For Zr3Ge3N8 (R3), we search for the biaxial strain in the (0001) plane that brings the minimum direct gap to 2.433 eV. A result within 0.020 eV counts as a match. The method is PBEsol, and the program is SIESTA 5.4.2. The crystal structures were relaxed with r2SCAN before these calculations. Only the following settings are possible for the runs: -2, -1, 0, +1 and +2 %.

We begin with a run at 0 %. It gives 2.284 eV. This is too low. One run does not show which way to go. So we make a second run at +1 %. It gives 2.192 eV.

The last two runs give a linear estimate of about −1.6 %. The nearest available setting is −2 %. It gives 2.430 eV. This is within the tolerance, and the search is finished.

The table below lists all runs in the order they were made.

```
strain (%),minimum direct gap (eV)
0,2.284
1,2.192
-2,2.430
```